Searching among crystals that contain gallium for a given minimum direct gap

Which of the 10 crystals that contain gallium has a minimum direct gap of 1.77 eV, within 0.10 eV? We calculate the minimum direct gap of one candidate after another with optB88-vdW in CP2K 2026.2. Before these calculations, the structures were relaxed with r2SCAN, which is not the method used for the values themselves. The mean atomic mass is already known for every candidate and is listed below:

| candidate | structure | mean atomic mass (u) |
|---|---|---|
| GaCuO2 | R-3m | 41 |
| Al5GaP6 | Cm | 33 |
| Sc2GaN3 | I4/mmm | 34 |
| GaInN2 | R-3m | 53 |
| Al2GaInO6 | R3 | 33 |
| AlGa2N3 | Immm | 35 |
| GaB4N5 | R3m | 18 |
| Ga5AsP3N | Imm2 | 53 |
| GaIn4BN6 | Cm | 52 |
| GaN | zinc blende | 42 |

To decide which candidate to try, we rely on earlier results for crystals that contain gallium, in which those with a higher mean atomic mass mostly have a smaller minimum direct gap.

1. For the first candidate, GaIn4BN6, the calculation gives 0.61 eV.
2. The result is too low, so we pick GaCuO2, which has a lower mean atomic mass of 41 u. Its calculation gives 1.90 eV.
3. A linear estimate based on the last two results gives a mean atomic mass of about 42 u, and GaN, with 42 u, is closest among the remaining candidates. Its result is 1.70 eV.

We have therefore found the crystal in question and can stop here.